Among 12 crystals that contain selenium, the aim is to find one whose band gap is 1.884 eV, within 0.070 eV. Each candidate is calculated in turn with G0W0@HSE06 using VASP. The crystal structures had been relaxed with HSE06 before these calculations.

The candidates and their known mean atomic mass are as follows:

```
candidate       structure  mean atomic mass (u)
InAgSe2             I-42d                 95.16
YCuSeO             P4/nmm                 61.86
Ga2Ag2TeSe3            C2                 89.96
In2Ag2TeSe3            C2                101.24
Y4Cu4SeS3O4          I4mm                 53.06
SnSe2               I-42d                 92.22
AlAuSe2             I-42d                 95.47
GaInAg2TeSe3           P1                 95.60
Al2CuAuSe4            I-4                 78.80
Ge4Te3Se               Cm                 94.04
GeSe2               I-42d                 76.86
CdSe          zinc blende                 95.69
```

Earlier results for crystals that contain selenium show that those with a higher mean atomic mass mostly have a smaller band gap. This guides the choice of the next candidate.

1. The calculation for YCuSeO, the first candidate, gives 2.394 eV.
2. That is too high, so a crystal with a higher mean atomic mass comes next: GeSe2, whose mean atomic mass is 76.86 u. It gives 3.298 eV.
3. The result for GeSe2 does not follow the rule of thumb and lies further from the target. Other factors besides the mean atomic mass play a part, and the search goes on. Since the value is too high, the search turns to a higher mean atomic mass, choosing In2Ag2TeSe3 (101.24 u). It gives 0.988 eV.
4. Joining the last two results with a straight line points to a mean atomic mass of roughly 91.78 u. Of those left, SnSe2, at 92.22 u, is nearest. It gives 2.839 eV.
5. A straight line through the last two results puts the target at a mean atomic mass of about 96.87 u. Among the crystals left, CdSe comes nearest, at 95.69 u, and gives 1.838 eV.

This is the crystal the search was looking for, found after five runs.